Crystals of two elements screened by density

This search looked among 9 crystals of two elements for one with a density of 4.636 g/cm³, within 0.400 g/cm³. Candidates were calculated one after another using PBE+SOC in VASP.

The mean atomic mass of every candidate was already known and is listed below.

| candidate | mean atomic mass (u) |
|---|---|
| Ta3Ag (Cu3Au type) | 163 |
| InP (zinc blende) | 73 |
| PbTe (rock salt) | 167 |
| GaP (zinc blende) | 50 |
| NbRu (P4/mmm) | 97 |
| OsSi (P2_13) | 109 |
| AlP (zinc blende) | 29 |
| BP (zinc blende) | 21 |
| ZrB2 (P6/mmm) | 38 |

Among crystals of two elements, a higher mean atomic mass mostly went with a higher density in earlier results, and the search made use of this.

The first candidate was AlP, with a density of 2.307 g/cm³.

The value fell short of the target, so the search moved to a higher mean atomic mass, taking GaP (50 u). It gave 4.008 g/cm³.

A linear estimate from the last two results placed the target near a mean atomic mass of 58 u. The closest remaining candidate was InP, at 73 u, which gave 4.582 g/cm³.

This crystal satisfied the target within the tolerance, and no further candidates were checked.